## Looking for the right density among crystals of three elements

The search is for one of 15 crystals of three elements with a density of 2.4 g/cm³, give or take 0.2 g/cm³. Each candidate is calculated in turn with PBE in VASP 6.6.1.

The table below gives the mean atomic mass, which is known for all candidates:

```
candidate,structure,mean atomic mass (u)
Ca3MgN2,R32,28.76
Nb2Sb3F,P6/mmm,95.02
K2TaO3,P-6m2,51.19
Ag3WS4,Pm-3m,79.46
Zr2Zn2N,P-3m1,65.44
Sn2TeO3,Immm,68.84
MgVS3,cubic perovskite,34.29
Ga2SbAs,P3m1,84.03
Al3BAs2,P4mm,40.27
Cs3LuO3,Pm-3m,88.81
KHfAs,P-6m2,97.50
K5AgS3,P6/mmm,44.39
AgRhF4,P-6m2,47.80
SnBrCl3,C2,60.99
NbCrCl,P4/nmm,60.12
```

Previous results give us a rule of thumb for crystals of three elements. When their mean atomic mass is higher, their density is mostly higher too, and this guides the choice. The first candidate is Al3BAs2, with a density of 3.6 g/cm³. The value lies above the target. A crystal with a lower mean atomic mass should help, so Ca3MgN2 (28.76 u) is next, giving 2.4 g/cm³. That settles it: this crystal is the one we were after.